At which strain along [001] under uniaxial stress does AgCl (rock salt) reach a transverse strain of −0.259 %, within 0.050 %? This is determined by calculations with GFN1-xTB in tblite. The permitted settings are -1.6, -0.8, +0.8 and +1.6 %. No other values can be requested.

Starting value: 0.477 % at −1.6 %.

+0.8 % is chosen next. The value so far is too high, and a crystal that is stretched in one direction usually shrinks across it. The run with +0.8 % gives −0.228 %. The result matches −0.259 % within the tolerance. The search ends after two runs.